Among 10 crystals that contain scandium, the one with a longitudinal speed of sound of 7.44 km/s, within 0.20 km/s, is sought. The longitudinal speed of sound is calculated for one candidate at a time with LDA in Quantum ESPRESSO. The following table gives the known mean atomic mass of each candidate.

| candidate | mean atomic mass (u) |
|---|---|
| Sc2Al3GaN6 (P3m1) | 27.1 |
| ScInCu2O4 (P-3m1) | 43.9 |
| YScN2 (Pmmn) | 40.5 |
| ScNiAs (half-Heusler) | 59.5 |
| ScInN2 (C2/m) | 46.9 |
| ScAlO3 (R3c) | 24.0 |
| ScPt3 (Cu3Au type) | 157.5 |
| ScInO3 (R3c) | 41.6 |
| ScGaNi2 (Heusler) | 58.0 |
| Sc4Cu3Ag (Im-3m) | 59.8 |

Among crystals that contain scandium, earlier results indicate that the longitudinal speed of sound is mostly lower where the mean atomic mass is higher. This trend was used in selecting candidates. The calculation for ScAlO3, chosen as the first candidate, gives 9.06 km/s. This result is too high, so a crystal with a higher mean atomic mass is taken next: Sc4Cu3Ag, with a mean atomic mass of 59.8 u. It gives 5.21 km/s. From a linear estimate, a mean atomic mass of about 39.1 u is expected to give the target. The calculation is therefore performed for YScN2 (40.5 u), the closest remaining candidate, giving 8.56 km/s. Based on a straight line through the last two values, the target lies at a mean atomic mass of approximately 47.0 u. The closest candidate not yet calculated is ScInN2, at 46.9 u, and its result is 7.35 km/s. As this value lies within the tolerance of the target, the search among the crystals was concluded with this candidate.